# The thickness of a film with (10-10) faces at which ZnO (wurtzite) reaches the electron affinity I was after

For ZnO (wurtzite), I searched for the thickness of a film with (10-10) faces that sets its electron affinity to 4.543 eV, within 0.020 eV, using PBE+D4 in VASP. The geometries were relaxed beforehand, using PBE. The settings available to me were limited to 5.7, 8.5, 11.4 and 14.2 Å.

I started at 14.2 Å and got 4.986 eV. At the edge of the available range, the first setting gives a value above the target. The search is thus restricted to one side. Setting 8.5 Å is tried next and yields 4.785 eV.

The last step helped but was not enough. Going on to 5.7 Å, I obtained 4.534 eV. That result lies within the tolerance, so three runs were all it took.